Objective: find the share of Sc replaced by Al at which the mean nearest-neighbour distance of Sc3BiO6 (R3) reaches 1.94 Å within 0.01 Å. Each run is a MACE-MPA-0 calculation in MACE. Runs are available only at the following settings: 0, 33.3, 66.7 and 100 %.

At 66.7 %, the calculated value is 1.97 Å. Result too high. To establish the direction, the next run is at 33.3 %: 2.03 Å. Direction wrong. Next run on the opposite side, at 100 %: 1.94 Å. The tolerance is met. No further runs are made.